**Search for a chosen effective electron mass among crystals that contain germanium**

Which of 16 crystals that contain germanium has an effective electron mass of 0.72 mₑ, within 0.02 mₑ? The effective electron mass is calculated for one candidate at a time, with r2SCAN in VASP 6.6.1. The crystal structures had been relaxed with PBE before these calculations. The band gap of every candidate is known from earlier calculations. It is listed in the following table.

```
candidate    structure  band gap (eV)
GePb4Te2Se3         Cm            0.7
ZrGeO4           P-4m2            1.4
Si14GeSn          Amm2            0.6
SiGePbO6            P2            1.9
In2SiGeO7           Cm            2.9
MgGeO3              Cm            0.5
Si10GeC             Cm            0.5
ScInGe2O7           C2            3.4
Ge2SnTe2Se        P3m1            0.7
MgGeO2            C2/m            2.7
Sc2GeSnO6           R3            2.5
Si3GePb4C8       I-4m2            1.0
ZrSi2GeO8         P2/m            2.0
Zr3GeO8           Amm2            3.0
HfGe3O8           Immm            1.9
HfGeO4            Ima2            4.6
```

In crystals that contain germanium, the band gap and the effective electron mass mostly rise together, as earlier results show. Those with a larger band gap thus tend to have a larger effective electron mass. This guided the search.

The first calculation, for Si10GeC, gives 0.31 mₑ. The value is too low. The search moves to a larger band gap. Sc2GeSnO6, with 2.5 eV, gives 0.83 mₑ. From the last two results, a linear estimate gives a band gap of about 2.1 eV. The next candidate is ZrSi2GeO8, with 2.0 eV. It gives 0.74 mₑ. This crystal is the one sought. The search needed three runs in total.